Calculations with PBE in GPAW 26.7.0 are used to find the strain along [001] under uniaxial stress at which the volume per atom of Ga2SbAs (P-4m2) equals 26.940 Å³ to within 0.010 Å³. Only the settings -1, -0.5, 0, +0.5 and +1 % were available for the runs.

The first run, at +1 %, gives 27.025 Å³. It is known that stretching a crystal usually gives it more volume. With the present value too high, the next run therefore uses 0 %, which yields 26.918 Å³. Between 0 % and +1 % the target must be reached, so a run is made at +0.5 %, giving 26.971 Å³. The search ends without a match. Between 0 % and +0.5 %, which are neighbours among the available settings, the result passes the target of 26.940 Å³, yet both values stay outside the tolerance. Of the two, 0 % comes closest, at 26.918 Å³, and linear interpolation places the target near +0.21 %.